This section determines the strain along the line at right angles to a shortest lattice vector under uniaxial stress at which the electron affinity of GaTe (single layer) reaches 3.897 eV, within 0.006 eV, using PBEsol calculations in GPAW 26.7.0. Runs can be carried out at 0, +1, +2 and +3 %, and at no other setting.

The search begins at +3 %, where the result is 3.944 eV. The value from the first run, made at the end of the available range, is too high. The search accordingly moves to the settings that remain on one side, beginning with +1 %, which gives 3.857 eV. A straight line through the last two runs reaches the target at about +1.9 %. The nearest available setting is +2 %, which gives 3.900 eV. The target of 3.897 eV is thereby met within the tolerance, and the search ends after three runs.